The aim here is a mean nearest-neighbour distance of 2.476 Å for MgZnCd4S6 (P3m1), to within 0.002 Å, by adjusting the biaxial strain in the (10-10) plane. Each trial is a calculation with r2SCAN in VASP. Only the following settings can be computed: -2.4, -1.2, 0, +1.2 and +2.4 %.

Starting at 0 %, the calculation returns 2.467 Å. With the current result too low, physics offers a clear hint: stretching a crystal usually moves its atoms apart. Following that hint, the search moves to +2.4 %, which gives 2.483 Å. Following a straight line through the latest two runs leads to roughly +1.3 %. At +1.2 %, the closest setting, the value is 2.475 Å. The search ends at +1.2 %, where the result of 2.475 Å meets the target, after three runs.